Screening films with (100) faces that contain phosphorus for a chosen electron affinity

Which of 8 films with (100) faces that contain phosphorus has an electron affinity of 4.2 eV, within 0.1 eV? We calculate the electron affinity one candidate at a time with HSE06 in VASP. Before the calculations, the structures were relaxed with r2SCAN.

For each candidate, the band gap is known from earlier calculations:

\begin{tabular}{lrrr}
\hline
candidate & crystal structure & film & band gap (eV) \\
\hline
P3N5(100) & Imm2 & 3.9 Å & 0.53 \\
In3As2P(100) & Imm2 & 4.3 Å & 2.32 \\
BaCdPF(100) & P4/nmm & 8.7 Å & 1.78 \\
Al5As3P2(100) & I-4m2 & 4.0 Å & 2.83 \\
In3SbAsP(100) & Imm2 & 10.9 Å & 1.14 \\
B3P2N(100) & Imm2 & 6.0 Å & 1.85 \\
Al4InSb4P(100) & I-4 & 19.2 Å & 1.09 \\
AlInP2(100) & Pmn2\_1 & 8.0 Å & 2.67 \\
\hline
\end{tabular}

Among films with (100) faces that contain phosphorus, band gap and electron affinity mostly move in opposite directions: a larger band gap tends to mean a smaller electron affinity. This guides our choice.

We start with BaCdPF(100), which gives 2.2 eV.

That falls short. A smaller band gap should help, so we take Al4InSb4P(100) with 1.09 eV. It yields 4.2 eV.

The result meets the target of 4.2 eV, so this is our crystal.